To see where the lattice parameter c of MgWN2 (P6_3/mmc) comes to 10.641 Å within 0.010 Å, I varied the share of Mg replaced by Zn and calculated each case with PBEsol in VASP. Of all the settings, only 0, 25, 50, 75 and 100 % are open to me for runs.

My first run, at 25 %, gave 10.610 Å. That is too low, and from one run I couldn't tell which way to go, so I tried 75 % next. It gave 10.717 Å. A linear estimate from the two latest runs gives about 39 %. The nearest available setting is 50 %, and there the result was 10.668 Å. I ended without a setting that works. 25 % and 50 % are adjacent settings whose results bracket 10.641 Å, yet both miss the tolerance. 50 % comes closest at 10.668 Å, and interpolating linearly puts the target near 38 %.